The band gap of crystals of four elements and the search for a match

The search covers 16 crystals of four elements. The goal is a band gap of 1.25 eV, within 0.10 eV. One by one, candidates get a revPBE calculation in GPAW. These calculations start from structures that were already relaxed with PBEsol. One property is known from the start: the mean atomic mass. The table lists it for every candidate.

```
candidate           mean atomic mass (u)
GaIn3Cu4O8 (P-3m1)                  49.8
Ga4In2As3P3 (Cm)                    68.9
Sc3GaInN5 (Cm)                      38.9
ZrHf2TiN4 (P2/m)                    69.0
Sc2AlGaS6 (Cm)                      37.9
NbFeSe2O2 (Cmmm)                    56.4
Zr2SiGeO8 (Pmmm)                    34.3
YAlGaN3 (Cc)                        37.9
ZrSi5Ge3C3 (P3m1)                   40.5
ScInSi2O7 (C2/c)                    29.8
TiTaNb2Ru4 (Amm2)                  102.4
MnFeNiPd (P3m1)                     69.0
GeSnPbC (P3m1)                     102.6
Fe2SbAsS2 (P-1)                     62.1
TiAl2BiO6 (R3)                      40.7
Ca2TaGaN4 (P4mm)                    48.4
```

Earlier results for crystals of four elements show a pattern. Those with a higher mean atomic mass mostly have a smaller band gap. This guides the choice of the next candidate.

For TiTaNb2Ru4, the first candidate, the band gap is 0.00 eV.

The result is below the target. We turn to a crystal with a lower mean atomic mass: ZrHf2TiN4, at 69.0 u. Its result is 0.00 eV.

Too low. TiAl2BiO6 has a lower mean atomic mass, namely 40.7 u, so it comes next. It gives 0.00 eV.

That is too low. So the next crystal should have a lower mean atomic mass. We pick Zr2SiGeO8, with 34.3 u. It gives 1.23 eV.

The result is within the tolerance of the target value. This crystal is the answer.